**Locating a crystal of a given density among crystals of space group I4mm that contain oxygen**

Using PBEsol in VASP 6.6.1, we calculate the density of 15 crystals of space group I4mm that contain oxygen one by one until one reaches 6.817 g/cm³ within 0.100 g/cm³. The table lists the mean atomic mass of each candidate, which is already known.

| candidate | mean atomic mass (u) |
|---|---|
| SrLaCuO4 | 51 |
| Sr3HfSnO7 | 56 |
| LaNdCrO4 | 57 |
| Cr3MoO12 | 28 |
| ZrHfN2O | 63 |
| SrRhPbO4 | 66 |
| BaHfNiO4 | 63 |
| LaTiAgO4 | 51 |
| Ba3HfTiO7 | 63 |
| BaCaVO4 | 42 |
| BaCaIrO4 | 62 |
| W3MoO12 | 52 |
| Ba4Zr2HfTiO12 | 58 |
| Mg2CdSnO4 | 43 |
| WGeO5 | 48 |

Among crystals of space group I4mm that contain oxygen, a higher mean atomic mass mostly goes with a higher density, according to earlier results. The search uses this to pick the next candidate. Mg2CdSnO4 comes first and gives 5.635 g/cm³. Too low. The next candidate, W3MoO12, has a higher mean atomic mass (52 u) and yields 6.252 g/cm³. The result falls short of the target. We therefore pick LaNdCrO4, whose mean atomic mass is higher at 57 u, and obtain 6.858 g/cm³. It is the crystal the search is after, so no further candidate is checked.